**Search over biaxial strain in the (001) plane for a chosen mean nearest-neighbour distance of BaS (rock salt)**

At which biaxial strain in the (001) plane does the mean nearest-neighbour distance of BaS (rock salt) come to 3.165 Å, within 0.001 Å? This was determined from PBEsol calculations in Quantum ESPRESSO. It should be kept in mind that calculations are possible at 0, +0.5, +1 and +1.5 % and at no other settings.

The initial run was done at 0 % and yields 3.171 Å. A result that is too high at the edge of the range leaves only one direction open. Accordingly, +1 % was chosen next, giving 3.161 Å.

A linear estimate from the last two runs puts the target at about +0.60 %. The closest setting available, +0.5 %, was used and gives 3.166 Å. With this, the tolerance is satisfied and the search was stopped.